Using PET-MAD-S 1.6 in UPET 0.3.1, the pressure is varied until the lattice parameter a of AgCl (rock salt) lies within 0.0100 Å of 5.3276 Å. Only the settings 0, 2, 4, 6 and 8 GPa were available for the runs.

A first run is made at 2 GPa and gives 5.4811 Å. With the value too high, the choice of the next setting follows from the fact that pressure usually shortens the lattice parameters. It is 4 GPa, with a result of 5.4180 Å.

Linear estimation from the last two runs gives about 6.9 GPa. At 6 GPa, the closest setting available, the result is 5.3670 Å. Drawing a straight line through the last two results puts the target at about 7.5 GPa. Of the available settings, 8 GPa is nearest, and it gives 5.3233 Å. With this value inside the tolerance, the search stops after four runs.